Searching films with (11-20) faces for a given ionisation energy

Among 9 films with (11-20) faces, I looked for one with an ionisation energy of 6.7 eV to within 0.1 eV, running PW91 in SIESTA on one candidate after the other. These runs start from structures that had already been relaxed with PBE. Here is the band gap of each candidate, taken from earlier calculations:

```
candidate          crystal structure    film  band gap (eV)
ZnBeO2(11-20)                   P3m1   4.5 Å           2.78
Sn4PbTe2S3(11-20)                R3m   8.6 Å           0.97
NaHClF(11-20)                    R3m  10.2 Å           4.93
InBPN(11-20)                    P3m1   8.4 Å           0.52
AlInCdO4(11-20)                  R3m   6.7 Å           1.24
Sc3AlN4(11-20)                  R-3m   6.3 Å           1.15
GaInN2(11-20)                    R3m  10.2 Å           0.67
AlGa2SbP2(11-20)                P3m1   6.1 Å           0.28
Zn5SeS4(11-20)                   R3m   3.9 Å           3.18
```

Among films with (11-20) faces, a larger band gap has mostly gone with a higher ionisation energy in earlier results, so the next candidate is chosen accordingly.

The search begins with Sn4PbTe2S3(11-20), which gives 4.5 eV. Too low. The next candidate is NaHClF(11-20), whose band gap is larger at 4.93 eV, and it gives 6.8 eV. This is close enough to 6.7 eV, and the search ends here after two runs.